We ask at which biaxial strain in the (100) plane the density of CaCuO2 (P4/mmm) reaches 4.685 g/cm³, within 0.009 g/cm³, and answer with PET-OMat-S calculations in UPET. We treat the settings as a discrete list: -1, 0, +1 and +2 %. A run at any value outside this list is not possible.

A first calculation at +1 % gives 4.624 g/cm³. The value so far is too low. Since stretching a crystal usually lowers its density, we move to -1 %, which gives 4.750 g/cm³. If we draw a straight line through the last two results, it hits the target near 0.0 %. At 0 %, the nearest setting, we obtain 4.689 g/cm³. This is within the tolerance, so the search stops here.